Finding the biaxial strain in the (110) plane that gives LiCl (rock salt) a chosen in-plane stress

What biaxial strain in the (110) plane brings the in-plane stress of LiCl (rock salt) to 1.16 GPa? We accept anything within 0.20 GPa and find it with PBEsol calculations in VASP. The settings we can run are -3, -1.5, +1.5 and +3 %, and those are the only ones available to us.

At -1.5 %, our first calculation comes out at -1.21 GPa. The value so far is too low. We know that more stretching needs more tensile stress, so the next setting should be on the side this points to. That is +1.5 %, and it gives 1.09 GPa. That is within the tolerance, and the search stops after two runs.